The task is to find, among 15 crystals of two elements, a crystal whose maximum zone-centre phonon frequency without LO shift is 349 cm⁻¹ within 20 cm⁻¹. Each candidate is calculated in turn with LDA, using GPAW. The table below gives the bulk modulus of each candidate, taken from earlier calculations.

\begin{tabular}{lrr}
\hline
candidate & structure & bulk modulus (GPa) \\
\hline
InAs & zinc blende & 61.4 \\
HfO2 & rutile & 242.1 \\
AlIr & CsCl type & 259.7 \\
InP & zinc blende & 71.8 \\
GeTe & R3m & 48.6 \\
Au3N & ReO3 type & 132.3 \\
RuGe & P2\_13 & 207.2 \\
NiAs2 & C2/c & 98.9 \\
Hg2Pd & P4/mmm & 101.8 \\
YB2 & P6/mmm & 182.3 \\
Al3Rh & P-6m2 & 113.9 \\
Ga2Pd & antifluorite & 122.7 \\
ScAg & CsCl type & 102.5 \\
VGa & P4/mmm & 177.7 \\
InTe & rock salt & 54.3 \\
\hline
\end{tabular}

Among crystals of two elements, a higher bulk modulus has mostly gone with a higher maximum zone-centre phonon frequency without LO shift in earlier results, and this guides which candidate to try.

Take Au3N first. Its calculated maximum zone-centre phonon frequency without LO shift is 480 cm⁻¹.

The result is above the target. The next candidate should have a lower bulk modulus, and NiAs2, at 98.9 GPa, gives 335 cm⁻¹.

This is the crystal we were looking for, so the search ends here.